The question addressed here is which biaxial strain in the (100) plane yields a volume per atom of 17.701 Å³ for Zn3P2 (P4_2/nmc), within 0.040 Å³. It is answered by PET-OMAD-S+D3(BJ) calculations in UPET 0.3.1. Runs can be carried out at -2, -1, 0, +1 and +2 % and at no other settings.

The initial run is performed at 0 % and gives 17.261 Å³.

It is known that stretching a crystal usually gives it more volume. With the value so far too low, +1 % was therefore calculated next, giving 17.479 Å³.

The last two runs define a straight line that meets the target near +2.0 %. The closest setting that can be used is +2 %, which gives 17.707 Å³.

This is within the tolerance of the target, 17.701 Å³, and the search was ended after three runs.